### Finding the strain along [100] under uniaxial stress at which Al2AsN (Pmn2_1) reaches a target volume per atom

In this protocol the strain along [100] under uniaxial stress is varied until the volume per atom of Al2AsN (Pmn2_1), calculated with LDA in VASP, matches 14.91 Å³ within 0.01 Å³. Only the settings -1, 0, +1 and +2 % are admissible in the runs, which means that the search proceeds over these values alone.

Starting at +2 %, we obtain 15.12 Å³. As the current result is too high and stretching a crystal usually gives it more volume, the search continues on the side this indicates, with +1 %. That run gives 15.05 Å³. Drawing a straight line through the two most recent results, we estimate that the target is reached near -1.0 %. We therefore run at -1 %, the closest available setting, and obtain 14.92 Å³. This lies within the tolerance around the target of 14.91 Å³, so the search ends here after three runs.